Our task is to locate the pressure that brings the mean nearest-neighbour distance of In4SiO8 (C2/m) to 1.9707 Å, within 0.0020 Å, by means of WC calculations in SIESTA 5.4.2. Calculations are available only at the following settings: 0, 4, 8, 12 and 16 GPa.

At 0 GPa, the initial run gives 1.9829 Å. Because pressure usually brings the atoms closer together, a result that is too high tells us on which side of the current setting to look. The next run uses 4 GPa and yields 1.9715 Å. This value is close enough to 1.9707 Å, and the search is complete after two runs.